Which of 9 films that contain gallium has an ionisation energy of 6.0 eV, within 0.1 eV? We calculate the ionisation energy one candidate at a time with r2SCAN+D4 in VASP. Before these calculations, the structures were relaxed with PBEsol.

Earlier calculations give the following values of band gap for the candidates:

| candidate | crystal structure | film | band gap (eV) |
|---|---|---|---|
| Ga3As2N(100) | Imm2 | 7.5 Å | 1.6 |
| AlGa4Sb5(11-20) | R3m | 8.7 Å | 0.8 |
| GaIn2Sb3(100) | I-4m2 | 9.0 Å | 0.7 |
| GaInSb2(100) | Pmn2_1 | 8.9 Å | 1.2 |
| GaIn2SbAs2(11-20) | P3m1 | 8.6 Å | 1.1 |
| Al2GaInN4(010) | Cm | 8.1 Å | 1.8 |
| GaInN2(11-20) | P3m1 | 8.4 Å | 1.1 |
| LiGaO2(11-20) | R-3m | 8.7 Å | 3.2 |
| GaN(10-10) | wurtzite | 5.5 Å | 2.3 |

For films that contain gallium, earlier results show that the ionisation energy is mostly higher where the band gap is larger. We let this guide the search. First up is GaIn2SbAs2(11-20), which gives 5.0 eV. Because the result is too low, LiGaO2(11-20) is calculated next. Its band gap of 3.2 eV is larger, and it yields 6.2 eV. The last value is too high. A smaller band gap points to GaN(10-10), at 2.3 eV, which gives 5.9 eV. This crystal meets the target, and the search ends after three runs.